Which of the 14 crystals that contain nitrogen reaches a band gap of 0.55 eV, within 0.10 eV, follows from calculations with LAK in VASP 6.6.1, run for one candidate at a time. The crystal structures come from an earlier relaxation with a different method, rev-vdW-DF2.

The candidates and their known mean atomic masses are as follows.

```
candidate,mean atomic mass (u)
AlBN2 (Pmm2),16
InBN2 (P3m1),38
InB5N6 (Cm),21
InBN2 (R32),38
CuBiHN (R3m),72
GaBAsN (P3m1),42
Al3B3AsN5 (Amm2),22
Al3P5N8 (Pmm2),22
AlBN2 (Pmmn),16
BSbN2 (Pmmn),40
AlB2N3 (C2/m),15
GaB3As2N2 (Pmm2),35
CuBiNF (R3m),76
B2AsN (P-3m1),28
```

For crystals that contain nitrogen, earlier results link a higher mean atomic mass to a smaller band gap in most cases. The choice of the next candidate follows this trend. A calculation for InBN2 (R32), the first candidate, gives a band gap of 0.00 eV. Since the value lies below the target, the search picks GaB3As2N2, whose mean atomic mass of 35 u is lower. It gives 0.57 eV. The crystal therefore fits the target, which ends the search.